Choosing the strain along [100] under uniaxial stress for a wanted band gap of Li4ZrS3O (Cmc2_1)

Target: a band gap of 2.627 eV for Li4ZrS3O (Cmc2_1), within 0.005 eV. The strain along [100] under uniaxial stress is varied in PBE runs with VASP. Calculations can be done at -1.6, -0.8, 0, +0.8 and +1.6 % and at no other settings.

At 0 %, the first run gives 2.638 eV. The result is too high. To find the direction, a second run is made at -0.8 %, which gives 2.663 eV. Turning to the other side, a run at +0.8 % gives 2.613 eV. No setting meets the target 2.627 eV. The neighbouring settings 0 % and +0.8 % bracket it without either result falling within tolerance, and 0 % comes closest with 2.638 eV. Linear interpolation between them puts the target near +0.35 %.

Below are all runs from this page, in the order they were made.

```
strain (%)  band gap (eV)
0                   2.638
-0.8                2.663
0.8                 2.613
```